Screening sheets that contain tin by effective hole mass

Using r2SCAN+D3(BJ) in VASP 6.6.1, we go through 13 sheets that contain tin one at a time, looking for an effective hole mass of 0.36 mₑ within 0.04 mₑ.

We start from known values. Earlier calculations give the following minimum direct gaps:

| candidate | form | minimum direct gap (eV) |
|---|---|---|
| Sn2SeS3 | 3 layers | 1.3 |
| ZnSn5O6 | 2 layers | 1.9 |
| TiSn2S6 | 2 layers | 1.2 |
| ZrHfSn2S8 | 2 layers | 1.8 |
| PtSnS4 | single layer | 2.0 |
| GeSn3S8 | single layer | 1.6 |
| Sn2O3 | 2 layers | 2.4 |
| Sn4Se5S3 | 2 layers | 1.2 |
| PtSnSe2S2 | single layer | 1.8 |
| Zr2HfSnS8 | single layer | 1.6 |
| Sn4TeSe4S3 | single layer | 1.0 |
| Pt2Sn2SeS7 | single layer | 2.2 |
| SnSe2 | 2 layers | 1.3 |

Earlier results for sheets that contain tin show that those with a larger minimum direct gap mostly have a larger effective hole mass. We use this to guide the choice.

1. First up is GeSn3S8, with an effective hole mass of 0.43 mₑ.
2. Above the target, so we choose Sn2SeS3, whose minimum direct gap of 1.3 eV is smaller, and obtain 0.48 mₑ.
3. Contrary to the tendency, the result for Sn2SeS3 moves away from the target. Other factors besides the minimum direct gap matter, and we go on. Since the result is above the target, we pick TiSn2S6, with a smaller minimum direct gap of 1.2 eV. Result: 0.34 mₑ.

This crystal meets the target, and we stop after three runs.